A target maximum zone-centre phonon frequency without LO shift among crystals of space group R-3m

We search among 14 crystals of space group R-3m for one with a maximum zone-centre phonon frequency without LO shift of 335 cm⁻¹ within 20 cm⁻¹, computing one candidate at a time with PET-MAD-S 1.6 in UPET 0.3.1. Before the search starts, we list the bulk modulus of each candidate from earlier calculations.

<table>
<tr><th>candidate</th><th>bulk modulus (GPa)</th></tr>
<tr><td>ZnPbS2</td><td>74.77</td></tr>
<tr><td>AlInTe2</td><td>39.96</td></tr>
<tr><td>Ti3Nb2N5</td><td>254.99</td></tr>
<tr><td>ZrNb3N4</td><td>238.55</td></tr>
<tr><td>PdPt4</td><td>205.01</td></tr>
<tr><td>MgSn2P2</td><td>42.64</td></tr>
<tr><td>Ta4MoC5</td><td>263.64</td></tr>
<tr><td>MgAl7</td><td>76.84</td></tr>
<tr><td>K4PdPt</td><td>16.73</td></tr>
<tr><td>MgSn2As2</td><td>43.66</td></tr>
<tr><td>Ta3NbC4</td><td>244.25</td></tr>
<tr><td>Zr2Nb2C3N</td><td>235.61</td></tr>
<tr><td>ScHfN2</td><td>221.01</td></tr>
<tr><td>CdSn3S4</td><td>60.48</td></tr>
</table>

Earlier results indicate that, among crystals of space group R-3m, the maximum zone-centre phonon frequency without LO shift is mostly higher when the bulk modulus is higher. We let this guide the search. For Ta4MoC5, the first candidate, we obtain a maximum zone-centre phonon frequency without LO shift of 619 cm⁻¹. This is too high, so we take a crystal with a lower bulk modulus next: ZnPbS2, whose bulk modulus is 74.77 GPa. It gives 278 cm⁻¹. Drawing a straight line through the last two results, we expect the target at a bulk modulus of about 106.34 GPa. The nearest candidate left is MgAl7 (76.84 GPa), which yields 344 cm⁻¹. This crystal is the one the search looks for, and the search ends after three runs.